To find the share of Te replaced by S for which the mean nearest-neighbour distance of FeTe2 (Pa-3) is 2.251 Å (within 0.020 Å), I ran a series of PET-OMat-S calculations in UPET 0.3.1. Only 0, 12.5, 62.5, 87.5 and 100 % can be used as settings.

At 0 %, the first calculation yields 2.595 Å. First run: an extreme setting, and the value is too high. There is nothing further out in that direction, so the search moves the other way. 12.5 % gives 2.519 Å. A straight line through the last two runs reaches the target at about 57 %. The nearest available setting is 62.5 %, which gives 2.349 Å. A linear estimate from the last two points gives about 91 %, so I chose the nearest available setting, 87.5 %. This yields 2.257 Å. The value is within the tolerance, so the search was complete after four runs.